Which biaxial strain in the (0001) plane brings the mean nearest-neighbour distance of WMoN2 (P3m1) to 2.154 Å? We accept results within 0.001 Å. Each run is done with the unnamed code at the PBE level. Runs are only possible at -2, -1, 0, +1 and +2 %.

At 0 %, the first calculation gives 2.161 Å. The search stands at a value that is too high. It is known that stretching a crystal usually moves its atoms apart. Following that, the next setting is −1 %. It gives 2.154 Å. That is close enough to 2.154 Å. We stop after two runs.